Target: a density of 4.97 g/cm³, within 0.20 g/cm³. Candidates: 12 crystals that contain silicon. Each is calculated in turn with LDA, using CP2K 2026.2.

Each candidate's mean atomic mass, known in advance, is given below.

\begin{tabular}{lr}
\hline
candidate & mean atomic mass (u) \\
\hline
ZrSiC2 (P3m1) & 36 \\
SiPbO3 (cubic perovskite) & 57 \\
Co3MoSi3Ge (R3) & 54 \\
Mg3SiTe (Pmmm) & 46 \\
TiSiC2 (P6\_3mc) & 25 \\
Si8GeC (Imm2) & 31 \\
Mg4SiGe (R-3m) & 33 \\
Si2Ge (Imm2) & 43 \\
SiS2 (P4\_2/nmc) & 31 \\
Si5Ge11 (Pm) & 59 \\
CdSiAs2 (I-42d) & 73 \\
Si7Sn (Amm2) & 39 \\
\hline
\end{tabular}

In earlier results for crystals that contain silicon, mean atomic masses and densities mostly rise together. A higher mean atomic mass thus suggests a higher density.

For Mg3SiTe, the first candidate, the density is 2.87 g/cm³.

Since the value is too low, the next candidate has a higher mean atomic mass: Si5Ge11, with 59 u. Result: 4.64 g/cm³.

The value falls short of the target, so the choice moves to a higher mean atomic mass. CdSiAs2 (73 u) gives 5.19 g/cm³.

All three runs are done, and none gives the wanted crystal. By the search rule and the results, its mean atomic mass should be between 59 u and 73 u, but no untried candidate falls there. The closest result was 5.19 g/cm³, for CdSiAs2.